**Locating a specified volume per atom among crystals that contain nickel**

Among 10 crystals that contain nickel, one with a volume per atom of 11.33 Å³, within 0.30 Å³, is sought. Calculations use WC in GPAW 26.7.0, one candidate per run.

The mean atomic mass of each candidate is already known and is listed below.

```
candidate     structure  mean atomic mass (u)
MnNi2Sb         Heusler                 73.52
HfNiSn     half-Heusler                118.63
CoNi2Sn6         I4/mmm                 98.73
TaNiSi     half-Heusler                 89.24
MgGaNi2         Heusler                 52.85
FeNi          CsCl type                 57.27
FeNi             P4/mmm                 57.27
MnInNi2         Heusler                 71.79
MgNi2Sn         Heusler                 65.10
NiSi               Pmmn                 43.39
```

For crystals that contain nickel, earlier results show that those with a higher mean atomic mass mostly have a larger volume per atom. The next candidate is chosen on this basis. MnInNi2 is calculated first. Its volume per atom is 13.27 Å³. To bring the value down, a crystal with a lower mean atomic mass is taken: FeNi (CsCl type), at 57.27 u. Its result is 11.20 Å³. This crystal satisfies the requirement, so no further candidates are checked. Total: two runs.